At what biaxial strain in the (010) plane does the mean nearest-neighbour distance of TaBi2SbO8 (Cm) reach 2.0108 Å, within 0.0008 Å? Calculations with PBEsol in GPAW 26.7.0 answer this. Calculations can be run at -0.75, 0, +0.75 and +1.5 % and at no other settings.

First run: 2.0207 Å at +0.75 %. So far the result is too high. Since stretching a crystal usually moves its atoms apart, the search moves to 0 %. The value there is 2.0155 Å. The next setting comes from a straight line through the last two runs, which gives about −0.68 %. The nearest available choice is −0.75 %. The run there gives 2.0111 Å. This is within the tolerance of the target. The search ends.